### Dependence of the electron affinity of GaAlN2 (P4/mmm) on the thickness of a film with (110) faces

Which thickness of a film with (110) faces brings the electron affinity of GaAlN2 (P4/mmm) to 3.663 eV, within 0.008 eV, was established by successive PBEsol calculations with VASP 6.6.1. Only the settings 6.2, 10.3, 14.5 and 18.6 Å can be examined, as the runs are restricted to these values.

A first run at 18.6 Å produces 3.647 eV. With the first run placed at one end of the range of settings and its result too low, the remaining candidates all lay on one side, and the following run, at 10.3 Å, gave 3.728 eV. As the target lies between the results for 10.3 Å and 18.6 Å, the intermediate setting 14.5 Å was calculated, with the result 3.666 eV. This lies within the tolerance, and the search ended there.